Dependence of the Drude plasma energy of CoSn (P6/mmm) on pressure

The task is to locate the pressure for which the Drude plasma energy of CoSn (P6/mmm) equals 4.54 eV, with a tolerance of 0.02 eV. All runs use PBEsol in VASP. Because the runs were restricted to 0, 5, 10 and 20 GPa, intermediate settings are not considered here.

A first calculation is made at 0 GPa and gives 4.32 eV. Because the opening run at the extreme end of the range already produced a value below the target, the search could move in one direction only. At 5 GPa the result was 4.44 eV. Drawing a straight line through the two most recent results puts the target near 9.2 GPa. The closest setting that can be used, 10 GPa, yields 4.55 eV. In total three runs were needed, as this result falls within the tolerance.

The following table collects every run described in this article, arranged in the sequence in which it was performed.

| pressure (GPa) | Drude plasma energy (eV) |
|---|---|
| 0 | 4.32 |
| 5 | 4.44 |
| 10 | 4.55 |